# Screening of films with (100) faces that contain nitrogen by ionisation energy

Candidates: 13 films with (100) faces that contain nitrogen. Wanted: an ionisation energy of 4.772 eV, tolerance 0.090 eV. The ionisation energy is computed candidate by candidate with PBEsol in Quantum ESPRESSO 7.5. Known band gaps from earlier calculations, listed by candidate:

| candidate | crystal structure | film | band gap (eV) |
|---|---|---|---|
| AlBN2(100) | Pmn2_1 | 7.1 Å | 2.9 |
| YScInN3(100) | C2/m | 14.7 Å | 0.5 |
| Sc2AlIn2N5(100) | – | 9 Å, Al at the surface | 0.2 |
| MgSiN2(100) | Pna2_1 | 13.2 Å | 2.3 |
| NaLiAsPN4(100) | I-4 | 12.4 Å | 1.2 |
| KH2N(100) | P4_2/ncm | 5.0 Å | 2.0 |
| AlGa2As2N(100) | I-4m2 | 3.7 Å | 0.4 |
| GaB2N3(100) | Imm2 | 4.1 Å | 1.0 |
| In3AsN2(100) | Imm2 | 7.5 Å | 0.6 |
| SrZnNF(100) | P4/nmm | 5.5 Å | 0.8 |
| Sc2InN3(100) | C2/m | 6.8 Å | 0.6 |
| AlNO4(100) | P2_1 | 3.9 Å | 5.1 |
| Ga2PN(100) | Pmn2_1 | 3.5 Å | 2.6 |

The search relies on earlier results for films with (100) faces that contain nitrogen. In these, the ionisation energy is mostly higher where the band gap is larger. First: NaLiAsPN4(100). Result: 4.528 eV. Too low. So the next pick has a larger band gap. KH2N(100), with 2.0 eV, gives 3.458 eV. Unexpected: KH2N(100) ends up further from the target. The band gap is not the whole story. The search continues. To bring the value up, the next pick had a larger band gap. It was AlBN2(100), whose band gap was 2.9 eV, and the result was 5.321 eV. The two latest results on a straight line point to a band gap near 2.6 eV. Of the remaining crystals, Ga2PN(100) is closest, with 2.6 eV. It gives 5.667 eV. The result for Ga2PN(100) moved away from the target, against the rule of thumb. The band gap is not all that counts. The search goes on. With the result above the target, we turned to MgSiN2(100), whose band gap of 2.3 eV is smaller. It yielded 4.855 eV. This is the crystal the search was for. The search ends.